Using PBE+D3(BJ) in GPAW, we look for the biaxial strain in the (100) plane at which SiS2 (Ibam) reaches a volume per atom of 22.8 Å³, allowing a deviation of 0.1 Å³. We cannot choose the setting freely, because runs are possible only at -2.4, -1.2, 0, +1.2 and +2.4 %.

Our first run is at 0 %. It gives 23.6 Å³. Our current result is too high. We know from physics that stretching a crystal usually gives it more volume. This points to −2.4 % as the next setting, and the calculation gives 22.9 Å³. This agrees with the target within the tolerance, which concludes the search.